## Finding the biaxial strain in the (001) plane that gives CdAs2 (I4_122) a chosen density

At which biaxial strain in the (001) plane does the density of CdAs2 (I4_122) reach 5.825 g/cm³, within 0.010 g/cm³? Calculations with PET-OMAD-S in UPET 0.3.1 answer this. The possible settings are -1, 0, +1 and +2 %. Values between them were not calculated.

The first run, at 0 %, gives 5.858 g/cm³.

The result so far was too high. Since stretching a crystal usually lowers its density, the next run used +1 %. It gave 5.794 g/cm³.

The results for 0 % and +1 % lie on either side of the target of 5.825 g/cm³. These two settings are neighbours, so no setting between them is available. Neither result is within the tolerance. The nearer one is +1 %, at 5.794 g/cm³. A straight line between them gives about +0.5 %.